Strain along [100] under uniaxial stress required for a target transverse strain in Mg2SiO4 (Pnma)

At which strain along [100] under uniaxial stress does the transverse strain of Mg2SiO4 (Pnma) come to −0.15 %, within 0.03 %? Calculations with r2SCAN in VASP are used to answer this. No runs can be made at settings other than -1.6, -0.8, +0.8 and +1.6 %.

The search begins at −0.8 %, which gives 0.17 %. The next run uses +1.6 % and gives −0.32 %. It was chosen because the value so far is too high and a crystal that is stretched in one direction usually shrinks across it. The linear estimate from the last two runs is about +0.77 %. The closest setting that can be run is +0.8 %, and it gives −0.16 %. The run at +0.8 % gives −0.16 %, which meets the target of −0.15 % after three runs.